Searching films that contain zinc for a target ionisation energy

Among 11 films that contain zinc, which reaches an ionisation energy of 5.960 eV to within 0.100 eV? Calculations with VASP at the r2SCAN level, one crystal at a time, decide it.

Earlier calculations give the mean nearest-neighbour distance of each candidate:

```json
[
  {"candidate": "ZnSiO3(11-20)", "crystal structure": "R3m", "film": "11.0 Å", "mean nearest-neighbour distance (Å)": 1.75},
  {"candidate": "Mg4ZnO5(100)", "crystal structure": "C2/m", "film": "4.3 Å", "mean nearest-neighbour distance (Å)": 1.86},
  {"candidate": "V2Zn2O7(110)", "crystal structure": "C2/m", "film": "5.0 Å", "mean nearest-neighbour distance (Å)": 1.77},
  {"candidate": "Zn2CdS3(110)", "crystal structure": "Cmc2_1", "film": "11.7 Å", "mean nearest-neighbour distance (Å)": 2.33},
  {"candidate": "ZnAsS(010)", "crystal structure": "Pnma", "film": "3.7 Å", "mean nearest-neighbour distance (Å)": 2.29},
  {"candidate": "MgZn3Cd2S6(10-10)", "crystal structure": "P31m", "film": "11.7 Å", "mean nearest-neighbour distance (Å)": 2.35},
  {"candidate": "Zn2TeSe(11-20)", "crystal structure": "R3m", "film": "4.1 Å", "mean nearest-neighbour distance (Å)": 2.43},
  {"candidate": "LuZnCuAs2(11-20)", "crystal structure": "P3m1", "film": "4.0 Å", "mean nearest-neighbour distance (Å)": 2.48},
  {"candidate": "Zn2BeS3(11-20)", "crystal structure": "P3m1", "film": "5.5 Å", "mean nearest-neighbour distance (Å)": 2.16},
  {"candidate": "ZnCd2SeS2(100)", "crystal structure": "I-4m2", "film": "8.1 Å", "mean nearest-neighbour distance (Å)": 2.42},
  {"candidate": "ZnHgSe2(11-20)", "crystal structure": "P3m1", "film": "8.3 Å", "mean nearest-neighbour distance (Å)": 2.46}
]
```

The choice is guided by earlier results for films that contain zinc: where the mean nearest-neighbour distance is larger, the ionisation energy is mostly lower.

The search begins with Zn2CdS3(110), at 6.283 eV. Above the target, hence ZnCd2SeS2(100) next, whose mean nearest-neighbour distance of 2.42 Å is larger. Result: 5.971 eV. The result is within tolerance, so this is the crystal sought, and the search ends after two runs.